**Which of the crystals of two elements has the wanted effective electron mass**

This entry searches 14 crystals of two elements for an effective electron mass of 0.559 mₑ, within 0.020 mₑ. Each candidate is calculated in turn with PBEsol in CP2K. Earlier calculations provide these values of the band gap:

```
candidate    structure  band gap (eV)
BaO          rock salt            1.9
Hf3N4            I-43d            1.1
CsH          rock salt            2.2
Si3N4            I-43d            3.9
GeC        zinc blende            1.6
GaP        zinc blende            1.5
HfC                R3m            0.5
CsSb            P2_1/c            0.5
LiC               Immm            3.2
WO3             P2_1/c            1.4
BaS2            I4/mmm            1.3
TiO2            P3_221            3.4
ZrO2              Pnma            4.2
GeO2            P6_222            2.9
```

Earlier data on crystals of two elements link the band gap to the effective electron mass. A larger band gap there mostly means a larger effective electron mass. This directs the search.

The first candidate is GeO2. Its effective electron mass comes out at 0.394 mₑ.

Below the target. The search turns to Si3N4, whose band gap is 3.9 eV, a larger value. Its result is 0.572 mₑ.

That is close enough to 0.559 mₑ. This crystal is the one looked for.